Finding the pressure that gives Al3CoCu2 (Fmm2) a chosen mean nearest-neighbour distance

At which pressure does the mean nearest-neighbour distance of Al3CoCu2 (Fmm2) reach 2.408 Å within 0.002 Å? Determined by calculations with PBEsol in VASP. Runs are possible only at 0, 2.5, 5 and 10 GPa.

First run at 0 GPa gives 2.426 Å.
Current value: too high. Because pressure usually brings the atoms closer together, the search moves to 5 GPa and obtains 2.407 Å.
That matches 2.408 Å within tolerance, and the search stops here, after two runs.
Interpolating between runs gives about 4.74 GPa for exactly 2.408 Å.